For Zn2GeSnO6 (R3), the goal is a density of 6.35 g/cm³, with a tolerance of 0.01 g/cm³. The setting to vary is the biaxial strain in the (0001) plane, and each run is a PBE calculation in the unnamed code. The available runs cover 0, +1, +2 and +3 % and nothing in between.

At +2 %, the first calculation yields 6.28 g/cm³. The value so far is too low. Since stretching a crystal usually lowers its density, the next setting to try is 0 %, which gives 6.43 g/cm³. Drawing a straight line through the last two points puts the target near +1.1 %. The closest setting we can use is +1 %, and it yields 6.35 g/cm³. This lies close enough to the target to end the search.